Here the aim is to find, among 9 crystals that contain indium, one with a bulk modulus of 122.71 GPa, within 3.00 GPa. The calculations use PET-OMAD-S in UPET and cover one candidate at a time.

For each candidate, the mean nearest-neighbour distance is already known from earlier calculations. The following table gives these values.

```
candidate           mean nearest-neighbour distance (Å)
InAg4Au2Sn (P3m1)                                 2.869
GaIn4Sb5 (R3m)                                    2.768
InPd2As (Pmn2_1)                                  2.587
Al2In6AsN7 (Cm)                                   2.080
In4AsP3 (Cc)                                      2.555
In5Sb3As2 (Imm2)                                  2.697
YAl2In2N5 (I-4m2)                                 2.031
Al3In3As2P4 (Cm)                                  2.421
GaIn4SbAs4 (I-4m2)                                2.615
```

Earlier work on crystals that contain indium gives a rule. A larger mean nearest-neighbour distance mostly means a lower bulk modulus. The search follows this rule.

The search begins with GaIn4Sb5, which gives 41.99 GPa. This is too low. So the next candidate should have a smaller mean nearest-neighbour distance. It is Al2In6AsN7, with a mean nearest-neighbour distance of 2.080 Å. It gives 122.31 GPa. So this crystal meets the target of 122.71 GPa. The search stops.